I looked for the biaxial strain in the (001) plane that gives Al2GaInS5O (P1) a strain normal to the plane of -1.6 %, allowing 0.2 % either way. The calculations use SevenNet-l3i5 in SevenNet 0.13.0. The available runs cover -3, -1.5, +1.5 and +3 % and nothing in between.

At -3 % the result is 2.0 %. At this point the value was too high, and it is known that a crystal that is stretched in a plane usually gets thinner across it. Following that, I tried -1.5 %, which gave 1.0 %. The linear estimate from the last two points is +2.4 %. I take +3 % as the nearest available setting. It gives -1.7 %. This result meets the target within the tolerance, and three runs were enough.

All runs described above are listed below in the order I made them.

| strain (%) | normal strain (%) |
|---|---|
| -3 | 2.0 |
| -1.5 | 1.0 |
| 3 | -1.7 |